**A step-by-step screen of crystals that contain titanium for a wanted transverse speed of sound**

The task is to pick out, from 13 crystals that contain titanium, one that has a transverse speed of sound of 3.94 km/s within 0.07 km/s. We calculate the transverse speed of sound for a single candidate at a time with SevenNet-0, run in SevenNet 0.13.0. Before calculating anything, we collect the known mean atomic mass of every candidate in a table.

```
candidate	structure	mean atomic mass (u)
SrTi2PbO6	Fm-3m	48.7
Ti2TaPd3Si3	Amm2	75.6
MgTiO3	C2/c	24.0
Ti2AlO5	Cmcm	25.3
BaNaTi2O6	P4/mmm	35.2
Ti3SnPb2O9	P-3m1	54.7
TiWSi2Ge2	F222	72.2
HfTiAsC	P4/mmm	78.3
Ba2TiRuO6	P4/mmm	52.0
HfTi2CN2	Imm2	52.4
GdY3Ti4O12	Pm	40.4
HfTi6N7	C2/m	40.3
HfTiC	R3m	79.5
```

We can let earlier results guide the search. Among crystals that contain titanium, those with a higher mean atomic mass have mostly shown a lower transverse speed of sound.

We begin with HfTiC, whose transverse speed of sound comes out as 2.24 km/s.

The result is too low. Following our rule, we turn to BaNaTi2O6, which has a lower mean atomic mass of 35.2 u, and obtain 3.97 km/s.

So this is the crystal we were looking for, with a result close enough to 3.94 km/s. The search took two runs.